The task is to find the biaxial strain in the (0001) plane at which the volume per atom of ReSnSe3S (P3m1) reaches 21.073 Å³, within 0.030 Å³. PBE+D3(BJ) calculations in GPAW 26.7.0 provide the answer. We can run calculations only at -3, -2, -1 and 0 %.

A first calculation at 0 % returns 21.494 Å³.

The current result is too high, and stretching a crystal usually gives it more volume. The search therefore tries -1 % next and obtains 21.308 Å³.

A straight line through the last two runs reaches the target at about -2.3 %. The nearest available setting is -2 %, which gives 21.064 Å³.

The result lies within the tolerance, which ends the search after three runs.